## Screening point defects in crystals that contain tellurium for a set value of maximum gap near the Fermi level

Which of 16 point defects in crystals that contain tellurium has a maximum gap near the Fermi level of 0.66 eV, within 0.05 eV? The maximum gap near the Fermi level is calculated with PBEsol in VASP, one candidate at a time.

Earlier calculations provide the following distance to the site's neighbours for the candidates.

```json
[
  {"candidate": "Hg4TeS3", "crystal structure": "P-4m2", "defect": "12.5% Bi", "mean distance to neighbours (Å)": 2.72},
  {"candidate": "MgTe", "crystal structure": "wurtzite", "defect": "12.5% Ga", "mean distance to neighbours (Å)": 2.79},
  {"candidate": "Mg4TeSe3", "crystal structure": "P-43m", "defect": "As-doped, cell of 32 atoms", "mean distance to neighbours (Å)": 2.61},
  {"candidate": "Cd3Te2Se", "crystal structure": "I-4m2", "defect": "11.1% Cl", "mean distance to neighbours (Å)": 2.81},
  {"candidate": "LaAlTe3", "crystal structure": "I-4m2", "defect": "Ba-doped, cell of 25 atoms", "mean distance to neighbours (Å)": 3.32},
  {"candidate": "Mg2Cd3Te5", "crystal structure": "R3m", "defect": "Hg-doped, cell of 30 atoms", "mean distance to neighbours (Å)": 2.82},
  {"candidate": "CdHg2Te3", "crystal structure": "Imm2", "defect": "Bi-doped, cell of 30 atoms", "mean distance to neighbours (Å)": 3.03},
  {"candidate": "Li5GaTeN2", "crystal structure": "P4/mmm", "defect": "As-doped, cell of 36 atoms", "mean distance to neighbours (Å)": 2.78},
  {"candidate": "PbTe", "crystal structure": "rock salt", "defect": "P-doped, cell of 32 atoms", "mean distance to neighbours (Å)": 2.96},
  {"candidate": "Li2ZrTeO6", "crystal structure": "R3", "defect": "Mg-doped, cell of 40 atoms", "mean distance to neighbours (Å)": 2.03},
  {"candidate": "Zn6TeSe3S2", "crystal structure": "Pm", "defect": "P-doped, cell of 24 atoms", "mean distance to neighbours (Å)": 2.30},
  {"candidate": "ScBi2SbTe6", "crystal structure": "–", "defect": "Ga-doped, sheet, cell of 20 atoms", "mean distance to neighbours (Å)": 3.09},
  {"candidate": "ZnCdTe2", "crystal structure": "R3m", "defect": "25% I", "mean distance to neighbours (Å)": 2.85},
  {"candidate": "MgCdTe2", "crystal structure": "P-4m2", "defect": "Sb-doped, cell of 32 atoms", "mean distance to neighbours (Å)": 2.76},
  {"candidate": "Zn4TeSeS2", "crystal structure": "Pmm2", "defect": "12.5% Cl, −3% biaxial strain in the (010) plane", "mean distance to neighbours (Å)": 2.56},
  {"candidate": "Mg2HgTe2Se", "crystal structure": "I-4m2", "defect": "Bi-doped, cell of 30 atoms", "mean distance to neighbours (Å)": 3.02}
]
```

For point defects in crystals that contain tellurium, earlier results indicate that the maximum gap near the Fermi level is mostly smaller where the distance to the site's neighbours is larger. This serves as a guide. The search starts with Ba-doped LaAlTe3, which gives 0.24 eV. The result falls short of the target. The next candidate should have a smaller distance to the site's neighbours, and Ga-doped ScBi2SbTe6, at 3.09 Å, is chosen. It yields 0.71 eV. This crystal is the one sought, and the search ends.